### Finding the biaxial strain in the (001) plane that gives FeNi6Pt (Fm-3m) a desired in-plane stress

At which biaxial strain in the (001) plane does the in-plane stress of FeNi6Pt (Fm-3m) come to 2.197 GPa, within 0.300 GPa? We settle this by calculations with EAM in LAMMPS. Calculations are available only at the following settings: -1.5, -0.75, +0.75 and +1.5 %.

At +0.75 %, the first run gives 1.209 GPa. The value so far is too low. Since more stretching needs more tensile stress, the next setting to try is +1.5 %, which gives 2.205 GPa. That is close enough to the target of 2.197 GPa, and the search stops.